Choosing the pressure that gives RhO2 (rutile) a target mean nearest-neighbour distance

The pressure is varied until the mean nearest-neighbour distance of RhO2 (rutile) lies within 0.0008 Å of 1.9354 Å. The mean nearest-neighbour distance is obtained with PBEsol in Quantum ESPRESSO. Only the settings 0, 1.5, 3 and 6 GPa are available for calculation.

Starting at 0 GPa, the result is 1.9437 Å.

The search has so far given a value that is too high. We used the fact that pressure usually brings the atoms closer together to choose the next setting. That setting is 1.5 GPa. The result is 1.9393 Å.

From a straight line through the last two results, the target lies at about 2.8 GPa. The next run is at 3 GPa and gives 1.9351 Å.

The target is met within the tolerance. The search ends with this run.